# Tuning the lattice parameter a of AlIr (CsCl type) by pressure

This search determines the pressure that brings the lattice parameter a of AlIr (CsCl type) to 2.9850 Å, within 0.0010 Å. Calculations use r2SCAN and are performed in the unnamed plane-wave code. Runs are available only at the following settings: 0, 2, 4, 6 and 8 GPa.

The initial calculation at 0 GPa yields 2.9927 Å. Because pressure usually shortens the lattice parameters, and the value obtained so far is too high, the search moves to 2 GPa. This run gives 2.9849 Å. This meets the target within the tolerance, which concludes the search.